The question here is at which biaxial strain in the (001) plane the density of GaAuTe2 (P4/nmm) reaches 8.42 g/cm³, within 0.03 g/cm³. We'll answer it with MACE-MPA-0 calculations in MACE. Keep in mind that the choices are -1.5, 0, +1.5 and +3 %. We can't do a run at any other setting.

First try: 0 %, which gives 8.63 g/cm³.

So far the result is too high. The physics helps here: stretching a crystal usually lowers its density. Following that, we pick +1.5 %, which comes out at 8.43 g/cm³.

That lands inside the tolerance around the target of 8.42 g/cm³, so we stop.